**The maximum gap near the Fermi level of cadmium-doped crystals that contain sulfur: a screening study**

To identify which of 11 cadmium-doped crystals that contain sulfur has a maximum gap near the Fermi level of 0.99 eV, within 0.08 eV, candidates are calculated singly with r2SCAN+D3(BJ) in the unnamed code.

Previously calculated values of distance to the site's neighbours are as follows.

| candidate | crystal structure | defect | mean distance to neighbours (Å) |
|---|---|---|---|
| Bi2Sb2Te5S | Cm | Cd-doped, cell of 30 atoms | 3.0580 |
| As2S3 | P2_1/c | Cd-doped, cell of 40 atoms | 2.5534 |
| InS | Pnnm | Cd-doped, cell of 32 atoms | 2.6469 |
| Zn2In2S5 | R3m | Cd-doped, cell of 36 atoms | 2.5031 |
| ZnCu2SiS4 | Pmn2_1 | Cd-doped, cell of 32 atoms | 2.5076 |
| SnS2 | P6_3mc | Cd-doped, cell of 54 atoms | 2.6169 |
| ZnS | P6_3mc | Cd-doped, cell of 48 atoms | 2.4767 |
| Al8Se5S3 | P3m1 | Cd-doped, cell of 48 atoms | 2.6115 |
| CuBS2 | I-42d | Cd-doped, cell of 40 atoms | 2.4499 |
| ZnGa2S4 | P-42m | Cd-doped, cell of 28 atoms | 2.4931 |
| GaS | R-3m | Cd-doped, cell of 28 atoms | 2.5270 |

Earlier results for cadmium-doped crystals that contain sulfur show that a larger distance to the site's neighbours mostly comes with a smaller maximum gap near the Fermi level. This trend guides the choice of candidates.

For Cd-doped GaS, the first candidate, the maximum gap near the Fermi level comes out as 1.73 eV. This is above the target, so the next candidate has a larger distance to the site's neighbours: Cd-doped InS, with a distance to the site's neighbours of 2.6469 Å. It gives 1.02 eV. This crystal therefore meets the criterion, and the search stops after two runs.